Calculations with PET-OMat-S in UPET 0.3.1 serve to determine the strain along [0001] under uniaxial stress at which CsGa7 (R-3m) reaches a mean nearest-neighbour distance of 2.755 Å, within 0.001 Å. The accessible settings are limited to -1, 0, +1 and +2 %, and no intermediate values can be run.

The search starts at 0 %, which gives 2.763 Å.

It is known that stretching a crystal usually moves its atoms apart. With the current value too high, the search moves to -1 %, and the run returns 2.755 Å. The search is complete, since this value is within the tolerance.